The task is to find the strain along [110] under uniaxial stress at which SnO2 (rutile) has a maximum zone-centre phonon frequency without LO shift of 691 cm⁻¹, within 1 cm⁻¹, using PET-OMat-S calculations in UPET. Not every setting is open to calculation. Runs can be carried out at -0.8, 0, +0.8 and +1.6 % only.

To begin with, a calculation at 0 % yields 704 cm⁻¹. The value is above the target. With a single point the direction is unclear, so the next run is at +1.6 %, giving 691 cm⁻¹. That is within the tolerance, so the search ends after two runs.